For AlGaBAs3 (P3m1), the biaxial strain in the (0001) plane is sought at which the density equals 4.58 g/cm³, with a tolerance of 0.01 g/cm³. The values are obtained from calculations with PBE in the unnamed plane-wave code. Results can be obtained at -0.8, 0, +0.8 and +1.6 %, and at no other settings.

At 0 %, the first run produces a value of 4.52 g/cm³. The result so far is too low. The relation that stretching a crystal usually lowers its density determines the side on which the search continues, and the calculation at -0.8 % yields 4.58 g/cm³. With this result the target of 4.58 g/cm³ is met within the tolerance, and the search is complete.